The pressure is sought at which the minimum direct gap of CdTe (zinc blende) reaches 1.23 eV, within 0.01 eV. This is answered by calculations with r2SCAN+rVV10 in VASP 6.6.1. Runs are possible only at 0, 1, 2 and 4 GPa.

At 0 GPa, a first value of 1.16 eV is obtained. Too low a value was returned by the first run. That run had been made at an extreme setting. For this reason the remaining candidates all lie on one side, and 2 GPa is taken next. The result is 1.30 eV. From a linear estimate, the target is expected near 1.0 GPa. So 1 GPa is used, as the closest setting. The result is 1.23 eV. The tolerance is met, so no further runs are needed.

A summary of every run is given in the following table, in the order of calculation.

| pressure (GPa) | minimum direct gap (eV) |
|---|---|
| 0 | 1.16 |
| 2 | 1.30 |
| 1 | 1.23 |